Finding a crystal with a chosen band gap among crystals that contain indium

Calculations with PBE+D3(BJ) in ABINIT are used to find which of 13 crystals that contain indium reaches a band gap of 4.148 eV, within 0.070 eV. We go through the candidates one by one. We start from values found in earlier calculations. The following table gives the formation energy for each candidate.

| candidate | structure | formation energy (eV/atom) |
|---|---|---|
| InCuAsCl | R3m | −0.0829 |
| In2SbP | P-4m2 | −0.0643 |
| InS | C2/m | −0.6035 |
| GaInO2 | P-6m2 | −1.2086 |
| InAgI4 | P2/m | −0.6823 |
| InH4NF4 | I4/mcm | −1.5694 |
| InSe | rock salt | −0.4557 |
| InTe | P6_3/mmc | −0.2619 |
| InB3P2N2 | P2_1/m | 0.0419 |
| InSbTeSe2 | R3m | −0.2944 |
| In3Se2S | Cm | −0.5091 |
| InSe | R3m | −0.4801 |
| Al2InB3N6 | Amm2 | −0.4173 |

A trend from earlier results guides the choice. Among crystals that contain indium, those whose formation energy is higher mostly have a band gap that is smaller. First in line is InSe (rock salt). The calculated band gap is 0.000 eV. Too low. To bring the value up, we move to a lower formation energy. The next candidate is InH4NF4 with −1.5694 eV/atom, and it gives 4.116 eV. This crystal meets the target of 4.148 eV. The search took two runs.